### Screening crystals of three elements for a target effective electron mass

Which of 10 crystals of three elements has an effective electron mass of 0.271 mₑ, within 0.020 mₑ? We calculate the effective electron mass one candidate at a time with optB86b-vdW in VASP. The crystal structures were relaxed beforehand with PBEsol.

For each candidate, the band gap is already known from earlier calculations:

\begin{tabular}{lr}
\hline
candidate & band gap (eV) \\
\hline
Ge2N2O (Cc) & 2.520 \\
Si3SnO8 (R3m) & 3.169 \\
ScInO3 (R32) & 2.976 \\
YGaN2 (R-3m) & 1.547 \\
K4PCl (P-6m2) & 0.324 \\
ScInN2 (I4\_1/amd) & 1.585 \\
Sn9Pb3O16 (C222) & 0.305 \\
AlGaO3 (Cm) & 3.343 \\
SnSiO4 (P2\_1) & 3.108 \\
InAlN2 (R3m) & 0.887 \\
\hline
\end{tabular}

Since earlier results for crystals of three elements mostly pair a larger band gap with a larger effective electron mass, we choose candidates accordingly.

The first result, for Si3SnO8, is 0.733 mₑ. To bring the value down, the search moves to a smaller band gap and takes Sn9Pb3O16 (0.305 eV), which gives 0.267 mₑ. This crystal is the one we were looking for, and the search ends here after two runs.